## Band gap of ZnHgSeS (P3m1) as a function of thickness of a film with (11-20) faces

Calculations with PBEsol in VASP are used to identify the thickness of a film with (11-20) faces that brings the band gap of ZnHgSeS (P3m1) to 1.548 eV, within 0.040 eV. Results can be obtained at 4, 6.1, 8.1 and 10.1 Å, and at no other settings.

An initial calculation at 8.1 Å yields 1.327 eV. As the value is too low and the direction of change is not yet known, a second run at 4 Å is performed, with a result of 1.891 eV.

With the target bracketed by the runs at 4 Å and 8.1 Å, an intermediate setting of 6.1 Å is tried, giving 1.545 eV. This value lies within the tolerance, and the search concludes.